## Which strain along [010] under uniaxial stress yields the wanted density for WMo2Si6 (C222)

The density of WMo2Si6 (C222) should come to 7.49 g/cm³, within 0.01 g/cm³. The strain along [010] under uniaxial stress that achieves this is sought with PBEsol in VASP. The available settings are -1.6, -0.8, 0, +0.8 and +1.6 %, and nothing in between can be run.

The first run, at 0 %, gives 7.57 g/cm³. Current value: too high. It is known that stretching a crystal usually lowers its density. Accordingly, +1.6 % comes next and gives 7.49 g/cm³. Close enough to 7.49 g/cm³. The search stops after two runs.